Using PBE in VASP 6.6.1, we search for the biaxial strain in its plane at which the mean nearest-neighbour distance of PtSe2 (single layer) equals 2.5413 Å, give or take 0.0020 Å. Calculations are available only at -2, -1, 0, +1 and +2 %, so the answer has to be one of these settings.

At 0 %, the starting point, the result is 2.5283 Å.

With the value too low, the relevant fact is that stretching a crystal usually moves its atoms apart. Accordingly the next run uses +2 %, giving 2.5449 Å.

The results at 0 % and +2 % bracket the target. A run at +1 %, between them, yields 2.5364 Å.

Here the search finds no suitable setting. 2.5413 Å falls between the results of +1 % and +2 %, two neighbouring settings, and both lie outside the tolerance. The closest result is that of +2 %, namely 2.5449 Å, and a linear interpolation suggests +1.6 %.

For reference, the table below gathers all the runs, in the order in which they were made.

| strain (%) | mean nearest-neighbour distance (Å) |
|---|---|
| 0 | 2.5283 |
| 2 | 2.5449 |
| 1 | 2.5364 |